At what thickness of a film with (11-20) faces does the mean nearest-neighbour distance of LaYO3 (P3m1) come to 2.225 Å, within 0.004 Å? To find out, calculations were run with PBE in VASP. Calculations are available only at the settings 3.8, 5.7, 7.6 and 9.5 Å.

The first run, at 3.8 Å, gives 2.176 Å. The result of the first run, made at an end of the range, is too low. Only settings on one side are left, and 7.6 Å comes next, giving 2.224 Å. This meets the target of 2.225 Å within the tolerance, and the search concludes after two runs.